# Screening crystals that contain nickel for a target formation energy

The question is which of 12 crystals that contain nickel reaches a formation energy of -0.278 eV/atom, with a tolerance of 0.020 eV/atom. Candidates are calculated individually with MACE-MPA-0 in MACE 0.3.16.

For each candidate, the mean nearest-neighbour distance from earlier calculations is given below.

```
candidate        structure  mean nearest-neighbour distance (Å)
Ni3PtSi4Ge4         I4/mmm                               2.4190
Cd3Ni2Ag2Sn3            Pm                               2.7059
CoNiSiGe              Pmmm                               2.4419
InNiSb        half-Heusler                               2.7298
NiPdSi2             P2_1/m                               2.3443
Ni3Pd3Si2Ge            P-6                               2.3905
Fe7Ni2               P-31m                               2.5261
CoNiSi2             P4/mmm                               2.3999
CoNi3Si8              R-3m                               2.3295
Al2Ni                 Immm                               2.5406
Ti2Ni                P-3m1                               2.5628
Mg2Co3Ni3C2          P-4m2                               2.0438
```

Among crystals that contain nickel, a larger mean nearest-neighbour distance has mostly gone with a higher formation energy in earlier results. The choice of candidates follows this trend.

The search starts with CoNiSiGe, which gives -0.153 eV/atom.

Since the value is above the target, a crystal with a smaller mean nearest-neighbour distance is chosen next. This is NiPdSi2 (2.3443 Å), which gives -0.518 eV/atom.

On a linear estimate, the target corresponds to a mean nearest-neighbour distance of about 2.4085 Å. Among the candidates not yet tried, CoNiSi2 is closest with 2.3999 Å. Its result is -0.359 eV/atom.

Fitting a straight line to the last two points gives a target mean nearest-neighbour distance near 2.4282 Å. Ni3PtSi4Ge4, with 2.4190 Å, is the nearest candidate left and gives -0.282 eV/atom.

This crystal is the one that was looked for, and the search ends here.